The strain normal to the plane of MgCd2SnO4 (Pmm2) is to be brought to 2.7 %, within 0.3 %, by choosing the biaxial strain in the (001) plane. The calculations use SIESTA 5.4.2 with PBE. Calculations can be done at -1.6, -0.8, +0.8 and +1.6 % and at no other setting.

A first calculation at -0.8 % yields 1.4 %. It is known that a crystal that is stretched in a plane usually gets thinner across it. With the current value too low, the search continues at -1.6 %, which yields 2.7 %. The result lies close enough to 2.7 %, so the search stops after two runs.